Screening of films with (010) faces for a target ionisation energy

The question addressed is which of 9 films with (010) faces has an ionisation energy of 7.699 eV, within 0.100 eV. The ionisation energy is calculated one candidate at a time with r2SCAN in VASP 6.6.1. Before the values were calculated, the structures were relaxed with PBEsol.

The following table lists the band gap of the candidates, taken from earlier calculations.

\begin{tabular}{lrrr}
\hline
candidate & crystal structure & film & band gap (eV) \\
\hline
In3SbAsP(010) & Imm2 & 4.4 Å & 1.3 \\
ZnCd3Ge4N8(010) & – & 14 Å, Zn at the surface & 1.4 \\
ZrS2(010) & P2\_1/c & 12.7 Å & 1.0 \\
KClO3(010) & – & 8 Å, O at the surface & 5.6 \\
Al5InP6(010) & Cm & 17.6 Å & 1.4 \\
NbNO(010) & P2\_1/c & 7.5 Å & 1.1 \\
HfTiO4(010) & P2\_12\_12 & 10.1 Å & 3.2 \\
ZrO2(010) & Pnma & 6.0 Å & 5.5 \\
In2IBr(010) & Amm2 & 11.6 Å & 1.5 \\
\hline
\end{tabular}

Earlier results for films with (010) faces show that those with a larger band gap mostly have a higher ionisation energy. This trend is used to guide the choice of candidates.

A first calculation was made for HfTiO4(010), giving 7.080 eV. To bring the result up, a candidate with a larger band gap is needed. The next calculation is for ZrO2(010), with a band gap of 5.5 eV, and gives 7.718 eV. The result matches the target, 7.699 eV, and this crystal is accepted. The search is completed after two runs.